**Finding the biaxial strain in the (111) plane that gives TiNi4GeO8 (F-43m) a target volume per atom**

The question addressed here is what biaxial strain in the (111) plane gives TiNi4GeO8 (F-43m) a volume per atom of 10.11 Å³, to within 0.01 Å³. Each step is a calculation with PBEsol, carried out in VASP 6.6.1. The available settings are limited to 0, +0.75, +1.5 and +2.25 %.

Starting at 0 %, the value obtained is 9.97 Å³. The current value is too low, and stretching a crystal usually gives it more volume. The search therefore continued with +0.75 %, which produced 10.04 Å³. From a linear estimate the target should lie at roughly +1.50 %. The run is made at +1.5 %, the closest available setting, and returns 10.11 Å³. The result falls within the tolerance, which completes the search.